### NiCu (Cmmm): finding the right pressure for a target density

Looking for the pressure that puts the density of NiCu (Cmmm) at 9.311 g/cm³ to within 0.030 g/cm³, using EAM calculations in LAMMPS 22 Jul 2025. The available settings are limited to 0, 3, 6, 9 and 12 GPa, and the answer must be sought among these.

At 0 GPa the first run comes out at 8.785 g/cm³. 3 GPa is the next setting to try, since the current value is too low and pressure raises the density. It comes out at 8.970 g/cm³. Going by a linear estimate, about 8.5 GPa. The nearest setting is 9 GPa, giving 9.291 g/cm³. Close enough to 9.311 g/cm³, so we're done.